At which biaxial strain in the (001) plane does the volume per atom of NaLiSn4As4 (P2/m) reach 25.126 Å³, within 0.050 Å³? Runs with r2SCAN in VASP 6.6.1 answer this. The choice is limited to -1.6, -0.8, 0, +0.8 and +1.6 %, since calculations are possible at these settings and at no others.

First, +1.6 %: the run gives 25.371 Å³. It is known that stretching a crystal usually gives it more volume. Because the current value is too high, the next run used 0 % and obtained 24.914 Å³.

Drawing a straight line through the last two results puts the target near +0.74 %. The run at +0.8 %, the nearest setting, gives 25.161 Å³. That result is within the tolerance, and the search stops after three runs.